Which of these 10 crystals that contain iodine has a maximum zone-centre phonon frequency without LO shift of 140 cm⁻¹, within 30 cm⁻¹? We calculate the maximum zone-centre phonon frequency without LO shift one candidate at a time, using PBE in SIESTA.

The candidates and their volume per atom, as found in earlier calculations, are as follows.

```
candidate    structure  volume per atom (Å³)
LuCuIN            P3m1                 20.54
TlIO4            F-43m                 24.71
KI           CsCl type                 41.11
KIO4             F-43m                 24.47
La2Ir2I       P6_3/mmc                 29.31
AgI        zinc blende                 37.70
Sr2BIN2           R-3m                 23.85
K5ICl4          P4/mmm                 34.49
BaSrIN             R3m                 29.93
CsCuI3        P6_3/mmc                 38.33
```

Guide for the choice: among crystals that contain iodine, a larger volume per atom has mostly come with a lower maximum zone-centre phonon frequency without LO shift in earlier results.

1. Start: K5ICl4, with a maximum zone-centre phonon frequency without LO shift of 190 cm⁻¹.
2. Above target. Next candidate: CsCuI3, whose volume per atom is larger at 38.33 Å³. Result: 134 cm⁻¹.

This is the crystal in question, and the search is done.